### Setting the pressure to reach a chosen density in Ir (fcc)

For Ir (fcc), we search for the pressure that brings the density to 22.09 g/cm³. A result within 0.01 g/cm³ counts as a match. The method is PBE, and the program is Quantum ESPRESSO. Only the following settings are possible for the runs: 0, 1.5, 3 and 4.5 GPa.

The first run is at 0 GPa. It gives 22.00 g/cm³.

The value so far is too low. We know that pressure raises the density. So the next run used 3 GPa. It gave 22.19 g/cm³.

From the last two runs, a straight line puts the target near 1.4 GPa. We use 1.5 GPa, which is nearest. This gives 22.09 g/cm³.

This is within the tolerance, and the search is finished.

All the runs described above are listed here in order.

| pressure (GPa) | density (g/cm³) |
|---|---|
| 0 | 22.00 |
| 3 | 22.19 |
| 1.5 | 22.09 |